### Selection of a crystal from aluminium-doped crystals that contain oxygen for a set maximum gap near the Fermi level

The aim was to find which of 13 aluminium-doped crystals that contain oxygen had a maximum gap near the Fermi level of 1.07 eV, within 0.20 eV. The maximum gap near the Fermi level was calculated with PBEsol in the unnamed plane-wave code for one candidate at a time.

The following table records the change in volume per atom of the candidates, taken from calculations made earlier.

```
candidate,crystal structure,defect,change in volume (%)
Mg5Zn2O7,C2/m,"Al-doped, cell of 42 atoms",0.9
ZnGa2O4,spinel,"Al-doped, cell of 28 atoms",0.7
BaNi2As2O8,R-3,"Al-doped, cell of 52 atoms",0.3
Si3GeO8,C2,"Al-doped, cell of 48 atoms",2.1
CdSiSnO5,C2/c,"Al-doped, cell of 32 atoms",0.9
GaAgO2,Pna2_1,"Al-doped, cell of 32 atoms",-0.7
MgZn7O8,Amm2,"Al-doped, cell of 32 atoms",-0.1
GeNi2O4,spinel,"Al-doped, cell of 28 atoms",-0.2
ZrHfGe2O8,I-4,"Al-doped, cell of 24 atoms",-0.1
InCuO2,R-3m,"Al-doped, cell of 28 atoms",-4.3
In2SiGeO7,Cm,"Al-doped, cell of 44 atoms",0.3
La2MgGeO6,R-3,"Al-doped, cell of 40 atoms",-0.3
Bi2SeO2,I4/mmm,"Al-doped, cell of 25 atoms",-1.0
```

Among aluminium-doped crystals that contain oxygen, a larger change in volume per atom had been found mostly to go with a larger maximum gap near the Fermi level in earlier results. The search made use of this trend.

Al-doped GaAgO2 was calculated first, and its maximum gap near the Fermi level was found to be 0.25 eV. To raise the result, a candidate with a larger change in volume per atom was selected, namely Al-doped MgZn7O8 (-0.1 %). It gave 0.89 eV. The crystal was therefore the one sought, and the search concluded.